At which pressure does the lattice parameter c of In2Ge2O7 (C2/m) reach 4.82 Å, within 0.01 Å? This is answered here by calculations with PET-OMAD-S in UPET. For reference, the available settings are 0, 5, 10 and 15 GPa, and no others.

The search starts at 0 GPa, with a result of 4.96 Å. So far the result is too high, and pressure usually shortens the lattice parameters. The search therefore continues with 5 GPa, and the value becomes 4.90 Å. A straight line through the last two runs reaches the target at about 11.7 GPa. The nearest available setting is 10 GPa, which gives 4.86 Å. A linear estimate based on the two most recent runs points to about 15.0 GPa. Running at the nearest setting, 15 GPa, gives 4.82 Å. This falls within the tolerance, so the search is complete.